**Finding the pressure that gives Cu2ZnSnS4 (I-4) the wanted lattice parameter c**

We want to find the pressure at which Cu2ZnSnS4 (I-4) has a lattice parameter c of 10.43 Å, give or take 0.03 Å. To find it, we run MACE-MPA-0 in MACE 0.3.16. Runs exist for 0, 4, 8 and 16 GPa. Those are the only settings we can pick from.

At 0 GPa, the first calculation comes out at 10.95 Å. The current value is too high. It is known that pressure usually shortens the lattice parameters. Following that, the next setting is 4 GPa, with a result of 10.76 Å. A straight line through the last two results hits the target at roughly 10.9 GPa. The nearest setting to that is 8 GPa, which gives 10.62 Å. If we draw a straight line through the last two runs, it reaches the target at about 13.4 GPa. The nearest setting we can use is 16 GPa, and that gives 10.41 Å. So the result falls within the tolerance, and the search is finished after four runs.